A target band gap among crystals of space group F-43m that contain oxygen

The search covers 10 crystals of space group F-43m that contain oxygen and seeks a band gap of 4.32 eV, within 0.10 eV. The band gap of each candidate is calculated separately with PBE in Quantum ESPRESSO 7.5.

Earlier calculations provide the volume per atom for all candidates. These values are collected below.

| candidate | volume per atom (Å³) |
|---|---|
| SrHfTiSnO6 | 13.2 |
| ZnCuRh4O8 | 11.4 |
| KSrTiBiO6 | 13.6 |
| KNaNbSbO6 | 12.7 |
| CaZrHfPbO6 | 14.2 |
| BaCaZrTiO6 | 13.4 |
| TiGeO4 | 23.1 |
| SrCaHfTiO6 | 13.0 |
| KCaNbWO6 | 12.7 |
| MgCr4O8 | 11.1 |

For crystals of space group F-43m that contain oxygen, earlier results indicate that the volume per atom and the band gap mostly rise together: a larger volume per atom tends to accompany a larger band gap. The choice of candidates follows this.

Starting with CaZrHfPbO6, the band gap is found to be 3.05 eV. The result lies below the target. The search therefore moves to TiGeO4, whose volume per atom is larger at 23.1 Å³, and obtains 4.29 eV. With this result the search for a crystal matching 4.32 eV is complete.